The target is a lattice parameter a of 3.3305 Å ± 0.0010 Å for WTeS (R3m). The required pressure is found from rev-vdW-DF2 runs in VASP. Calculations are available only at 0, 0.5, 1 and 2 GPa.

A first calculation at 0.5 GPa yields 3.3465 Å.

With the value too high, the next step follows from physics: pressure usually shortens the lattice parameters. Hence 2 GPa, giving 3.3312 Å. This is within tolerance of the target, and no further runs are needed.